**Determination of the pressure that gives ZnSiN2 (P3m1) a specified band gap**

The question considered here is the pressure at which ZnSiN2 (P3m1) attains a band gap of 0.854 eV, with a tolerance of 0.010 eV. Calculations with PBE, carried out in GPAW 26.7.0, are used to answer it. Calculations are available only at 0, 3, 6 and 9 GPa.

At 0 GPa, the starting point, the calculation gives 0.615 eV. A value that is too low at the very edge of the range leaves only one direction open. Accordingly, 6 GPa is tried next, with a result of 0.774 eV. A linear estimate from the last two runs places the target at about 9.0 GPa. The run is made at 9 GPa, the nearest available setting, and gives 0.850 eV. The result meets the target of 0.854 eV within the tolerance, so the search stops after three runs.

The table below summarises every run described above, in the sequence in which it was performed.

```
pressure (GPa)  band gap (eV)
0                       0.615
6                       0.774
9                       0.850
```